**Searching crystals that contain zinc for a wanted formation energy**

Among 11 crystals that contain zinc, we looked for one with a formation energy of -1.492 eV/atom, within 0.070 eV/atom. The formation energy was calculated with PBEsol in VASP, candidate by candidate. Earlier work had computed the mean nearest-neighbour distance for all candidates. The values follow.

```
candidate    structure  mean nearest-neighbour distance (Å)
HgZnTe2             Pm                                 2.65
MgZn7Te8            Pm                                 2.64
TbZn2Al        Heusler                                 2.84
SrZn2P2          P-3m1                                 2.55
Zn2GaIn3Te8         C2                                 2.68
ZnSi2O5           Cmcm                                 1.74
ZnSiO3             R32                                 1.84
Zn2CdSeS2         Imm2                                 2.39
Zn4Be2Se3S3         Cm                                 2.24
Zn3CdSe4         P-4m2                                 2.47
Zn4TeSe3          Pmm2                                 2.47
```

Earlier results for crystals that contain zinc showed a pattern. Those with a larger mean nearest-neighbour distance mostly had a higher formation energy. This guided the choice.

A first calculation on MgZn7Te8 gave a formation energy of -0.437 eV/atom.

Too high. The next candidate needed a smaller mean nearest-neighbour distance. Zn2CdSeS2 had 2.39 Å and gave -0.691 eV/atom.

That was too high. So a crystal with a smaller mean nearest-neighbour distance came next: ZnSiO3, with 1.84 Å. It gave -2.176 eV/atom.

The value fell short, so we moved to a larger mean nearest-neighbour distance. Zn4Be2Se3S3, at 2.24 Å, gave -0.776 eV/atom.

The search ended without a match. The results so far and the search rule put the wanted mean nearest-neighbour distance between 1.84 Å and 2.24 Å. No untried candidate lay in that range. The closest result was that of ZnSiO3, at -2.176 eV/atom.